# Setting biaxial strain in the (0001) plane to obtain a target strain normal to the plane for NiAgAsCl (R3m)

Runs with vdW-DF-cx in SIESTA 5.4.2 were made to find the biaxial strain in the (0001) plane at which NiAgAsCl (R3m) had a strain normal to the plane of −0.5 %, within 0.1 %. The set of settings at which runs could be made was restricted to -1.5, -0.75, +0.75 and +1.5 %.

A first calculation was made at +1.5 %. The result was −1.1 %.

At this point the result was too low. It is known that a crystal that is stretched in a plane usually gets thinner across it. The search therefore moved to −0.75 %, which gave 0.5 %.

Following a straight line through the last two points, the target was expected at about +0.66 %. The next run, at +0.75 %, gave −0.5 %.

This met the tolerance, and no further runs were needed. In total, three runs were made.